**The share of Ge replaced by C that gives Si2GeSn (P31m) a chosen bulk modulus**

For Si2GeSn (P31m), the bulk modulus depends on share of Ge replaced by C. The aim is a value of 93.8 GPa, within 2.0 GPa. The calculations are done with PET-MAD-S 1.6 in UPET. The settings at which a calculation may be performed are restricted to 0, 33.3, 66.7 and 100 %.

A first calculation at 100 % gives 111.6 GPa. The first value was too high. It came from a setting at the end of the range. Every other setting lies on the same side. We try 66.7 % and get 92.8 GPa.

This is within the tolerance. The search ends here. The runs can be interpolated. They place the exact value of 93.8 GPa near 68.5 %.